## Target lattice parameter c for Cu2PbAsP (P4mm): scan of pressure

Sought: the pressure at which Cu2PbAsP (P4mm) has a lattice parameter c of 7.29 Å, within 0.01 Å. Calculations with PBE in VASP. Calculations can be run at 0, 2, 4, 6 and 8 GPa and at no other settings.

Run 1 at 0 GPa: 7.43 Å.

4 GPa comes next, because the value is too high and pressure usually shortens the lattice parameters. It yields 7.33 Å.

By a straight line through the last two runs, the target lies at about 5.6 GPa. Run at 6 GPa, the nearest available: 7.29 Å.

The search is complete after three runs, as this result lies within tolerance.